For AlIn2Sb2As (Imm2), I searched for the biaxial strain in the (100) plane that gives a volume per atom of 31.73 Å³ within 0.08 Å³, using r2SCAN in VASP 6.6.1. Only 0, +1.2, +2.4 and +3.6 % can be run, and nothing in between.

Starting at 0 % gives 30.70 Å³. The value so far is too low. Since stretching a crystal usually gives it more volume, the next setting to try is +1.2 %, which gives 31.21 Å³. Fitting a line through the last two results puts the target near +2.4 %. I ran the nearest setting, +2.4 %: 31.74 Å³. The target was 31.73 Å³, and this result is within the tolerance, which ends the search.

Below is the complete record of runs, in chronological order.

```
strain (%)	volume per atom (Å³)
0	30.70
1.2	31.21
2.4	31.74
```